For Sr2MoO4 (I4/mmm), the biaxial strain in the (001) plane is sought at which the density of states near the Fermi level comes to 0.438 states/eV per atom, with a tolerance of 0.010 states/eV per atom. Each run is a PBEsol calculation in VASP. Calculations are available only at -3, -1.5, 0, +1.5 and +3 %.

The search starts at +3 %, where the result is 0.531 states/eV per atom.

A value that is too high at the extreme setting of the range leaves only one direction open. The search continued with +1.5 % and obtained 0.440 states/eV per atom. This lies within the tolerance, and the search ends after two runs.